**Screening of crystals that contain magnesium for a prescribed effective electron mass**

The effective electron mass is calculated with PW91 in VASP for one candidate at a time, until one of 9 crystals that contain magnesium gives 0.432 mₑ within 0.010 mₑ. Relaxation of the crystal structures had been carried out with PBEsol in advance. Earlier calculations give the following values of band gap for the candidates.

| candidate | band gap (eV) |
|---|---|
| Mg2Hg3Te5 (Imm2) | 0.4 |
| MgHf2ZnO6 (R3) | 4.6 |
| MgZn3Cd2O6 (R3) | 0.7 |
| Mg2Zn3CdO6 (R3) | 1.3 |
| Mg4Si3GeSe12 (R3) | 0.3 |
| Mg3Zn5O8 (P3m1) | 1.4 |
| MgZnSi2O6 (R3) | 4.7 |
| MgZnSn2O6 (R3) | 2.1 |
| MgZnGe2O6 (R3) | 3.1 |

In choosing among the candidates, use is made of the observation that, for crystals that contain magnesium, a larger band gap mostly goes with a larger effective electron mass.

For Mg2Zn3CdO6, the first candidate, the effective electron mass comes out as 0.216 mₑ. Too low. A larger band gap is chosen next, that of MgHf2ZnO6 (4.6 eV), which yields 0.428 mₑ. The search among the crystals ends here, since this one fulfils the condition.